For HfTiN (Cmmm), we vary the biaxial strain in the (100) plane and calculate the mean nearest-neighbour distance with PBEsol in GPAW 26.7.0 until it meets 2.107 Å, within 0.001 Å. For this question, the workflow performs runs at -3, -2, -1 and 0 % and at no intermediate setting.

At -1 %, the first calculation yields 2.115 Å. The value so far is too high. Since stretching a crystal usually moves its atoms apart, the search moves to -3 %, which gives 2.100 Å. A linear estimate from the last two runs puts the target near -2.1 %. We run at -2 %, the closest available setting, and obtain 2.107 Å. The result matches the target of 2.107 Å within the tolerance, and the search stops after three runs.